**Dependence of the density of states near the Fermi level of ZnNiSn2 (P-3m1) on thickness of a film with (10-10) faces**

For ZnNiSn2 (P-3m1), the aim is a density of states near the Fermi level of 0.444 states/eV per atom within 0.003 states/eV per atom, reached by varying the thickness of a film with (10-10) faces. The runs use PBE in CP2K 2026.2. All structures had been relaxed with PBEsol prior to the calculations reported here. Calculations are available only at the settings 3.6, 7.2, 10.8 and 14.4 Å.

The search begins at 7.2 Å, where the result is 0.651 states/eV per atom. This value is too high, and a single run does not show which direction to take, so a second run is made at 14.4 Å. It gives 0.437 states/eV per atom. With the target bracketed by 7.2 Å and 14.4 Å, the search continues at 10.8 Å, where the result is 0.444 states/eV per atom. The target of 0.444 states/eV per atom is thereby met within the tolerance, and the search ends after three runs.